At which biaxial strain in the (001) plane does the in-plane stress of Ta3NbO10 (Cm) reach -7.170 GPa, within 0.800 GPa? Calculations with HSE06 in VASP answer this. The settings available for runs are -1.6, -0.8, +0.8 and +1.6 %, and no others.

A run at +0.8 % comes first. It gives 4.294 GPa. The current value is too high. The next setting follows from physics, because more stretching needs more tensile stress. We choose -0.8 %. It yields -4.298 GPa. A linear estimate from the last two runs points to about -1.33 %. We run at -1.6 %, the closest setting available. The result is -7.479 GPa. This is within the tolerance of the target, -7.170 GPa. The search ends here, after three runs.